We want to find the biaxial strain in the (0001) plane at which ScInN2 (P3m1) has a mean nearest-neighbour distance of 2.089 Å, give or take 0.001 Å. To find it, we run PBEsol in the unnamed plane-wave code. The set of possible runs is limited to -3, -2, -1 and 0 %.

So first we try 0 %. That gives 2.108 Å. The value so far is too high. We know that stretching a crystal usually moves its atoms apart, so the next setting should lie on the side that corrects this. That points to -2 %, which gives 2.097 Å. A straight line through the last two results hits the target at roughly -3.5 %. The nearest setting to that is -3 %, which gives 2.089 Å. So the result falls within the tolerance, and the search is finished after three runs.